The aim is to find, among 12 crystals that contain magnesium, a crystal whose band gap is 3.518 eV within 0.100 eV. Each candidate is calculated in turn with r2SCAN in VASP. The geometries used here come from an earlier relaxation with PBE.

For all candidates, the mean atomic mass is known in advance, as listed below.

```
candidate   structure  mean atomic mass (u)
MgCO3            R-3c                  16.9
MgCdSn2O4        Amm2                  54.8
MgHg2N2         P-3m1                  90.7
CaMg7Si4        P-43m                  26.9
MgZn2GeO4        P3m1                  36.5
Li2MgGe2Sn        R3m                  50.4
Mg3ZnSe2S2     I4/mmm                  45.0
MgSnAs2          Ima2                  73.2
Mg3ZnS4            Cm                  33.3
Mg4SiSnO8        C2/m                  26.6
Mg2HfTiO6       Fm-3m                  37.1
MgZnCdO3           Cm                  41.7
```

The choice of candidates is guided by earlier results for crystals that contain magnesium. In these, the band gap is mostly smaller when the mean atomic mass is higher.

Candidate 1 is MgCO3. Its band gap is 5.664 eV.

Since the value is too high, MgZnCdO3 is taken next for its higher mean atomic mass of 41.7 u. The result is 1.377 eV.

The last two results, joined by a straight line, point to a mean atomic mass of about 29.3 u. CaMg7Si4 is nearest among those left (26.9 u) and gives 0.643 eV.

CaMg7Si4 does not follow the rule of thumb, as its result moved away from the target. Other factors besides the mean atomic mass play a role. Since the value is too low, Mg4SiSnO8 is taken next for its lower mean atomic mass of 26.6 u. The result is 3.583 eV.

The result agrees with the target of 3.518 eV within the tolerance. This crystal is the one looked for.